The aim of this search is to identify, among 14 crystals with the zinc-blende structure, one whose cohesive energy equals 7.43 eV/atom to within 0.10 eV/atom. Each candidate was calculated individually with VASP 6.6.1 at the PBEsol level. Prior to these calculations, the geometries were optimised with AFQMC. The table below lists the candidates together with their mean atomic mass, which is known in advance.

| candidate | mean atomic mass (u) |
|---|---|
| SnC | 65.4 |
| MgS | 28.2 |
| ZnTe | 96.5 |
| BeSe | 44.0 |
| MgSe | 51.6 |
| PbTe | 167.4 |
| ZnS | 48.7 |
| GeC | 42.3 |
| BN | 12.4 |
| GaAs | 72.3 |
| BeS | 20.5 |
| CdS | 72.2 |
| SiGe | 50.4 |
| ZnSe | 72.2 |

The choice of the next candidate draws on earlier results for crystals with the zinc-blende structure, in which a higher mean atomic mass was mostly accompanied by a lower cohesive energy. The first calculation, for GeC, yields a cohesive energy of 5.85 eV/atom. As the result falls short of the target, we turned to BN, whose mean atomic mass is lower (12.4 u). The calculated value is 7.40 eV/atom. This crystal meets the requirement, and no further candidates were examined.